The question: at which pressure does the maximum zone-centre phonon frequency without LO shift of CsCl (rock salt) reach 120.7 cm⁻¹, within 3.0 cm⁻¹? Calculations with PBEsol in ABINIT 10.8.3 answer it. Runs are available only at 0, 1.5, 3 and 6 GPa.

First run: at 0 GPa, the result is 97.9 cm⁻¹.

The search starts at the edge of the range of settings. That first value is already too low. So every remaining candidate lies on one side. Next comes 1.5 GPa. The result is 120.0 cm⁻¹.

That result is close enough to the target of 120.7 cm⁻¹. The search stops here.